Among 12 crystals that contain bismuth, the one with a minimum direct gap of 2.23 eV is to be found, to within 0.10 eV. The candidates are calculated one at a time in GPAW 26.7.0 with PBE. For each candidate, the formation energy has been calculated before. The values are as follows.

\begin{tabular}{lrr}
\hline
candidate & structure & formation energy (eV/atom) \\
\hline
Tl2BiSbTe4 & C2/m & -0.2610 \\
Bi2SeO2 & I4/mmm & -0.9514 \\
Ba2TaBiO6 & Fm-3m & -2.4940 \\
Mn2BiI & P-6m2 & 0.2379 \\
AlBiO3 & R3c & -2.0305 \\
Cs2TlBiCl6 & Fm-3m & -1.4927 \\
BiSbTe2S & C2/m & -0.1765 \\
K6BiAs & P4/mmm & -0.3152 \\
NaBiS2 & Fdd2 & -0.7425 \\
KHf2BiO6 & P4/mmm & -2.5525 \\
Ca2Mg4Bi3Sb & Cm & -0.5991 \\
Cs4TaBiBr12 & P-3m1 & -1.4257 \\
\hline
\end{tabular}

From earlier results it is known that, for crystals that contain bismuth, the minimum direct gap is mostly smaller when the formation energy is higher. This rule, which is limited to crystals that contain bismuth, is followed here.

1. The first candidate is Bi2SeO2, for which a minimum direct gap of 1.33 eV is obtained.
2. This result is too low, so a crystal with a lower formation energy is chosen next: Cs2TlBiCl6, whose formation energy is -1.4927 eV/atom. It gives 2.16 eV.

Since the result is close enough to the target, 2.23 eV, this crystal is taken as the answer.